Looking for a target surface energy among films that contain indium

Using SevenNet-l3i5 in SevenNet 0.13.0, we calculate the surface energy of 11 films that contain indium one by one until one comes within 0.040 J/m² of 0.271 J/m². Earlier calculations give the mean nearest-neighbour distance for each candidate:

```
candidate	crystal structure	film	mean nearest-neighbour distance (Å)
Y2ScInN4(010)	C2/m	5.0 Å	2.2411
GaIn4As5(11-20)	R3m	8.5 Å	2.6088
In2Si2O7(110)	C2/m	15.6 Å	1.7345
GaInSbAs(11-20)	P3m1	8.7 Å	2.5628
In2O3(0001)	R-3c	9.8 Å	2.1035
AlGaInN3(100)	P2_1	9.8 Å	1.9384
InAs(110)	zinc blende	10.7 Å	2.6674
AlGaIn2P4(010)	Cm	6.1 Å	2.4141
TaInSe2(11-20)	P-6m2	6.8 Å	2.6611
In4SeS5(100)	C2	19.5 Å	2.5652
AlGaInP3(11-20)	P3m1	4.0 Å	2.3542
```

In earlier results for films that contain indium, the crystals with a lower surface energy were mostly the ones with a larger mean nearest-neighbour distance, so we use the mean nearest-neighbour distance to guide the search. The first candidate, In2Si2O7(110), gives 0.789 J/m². That is too high. The next candidate, In2O3(0001), has a larger mean nearest-neighbour distance (2.1035 Å) and gives 0.991 J/m². For In2O3(0001), the value went the wrong way despite the rule of thumb. Clearly the mean nearest-neighbour distance does not tell the whole story, but we keep going. To bring the value down, we choose a crystal with a larger mean nearest-neighbour distance, namely In4SeS5(100) (2.5652 Å). The result is 0.284 J/m². This is close enough to the target of 0.271 J/m², so the search ends with this crystal after three runs.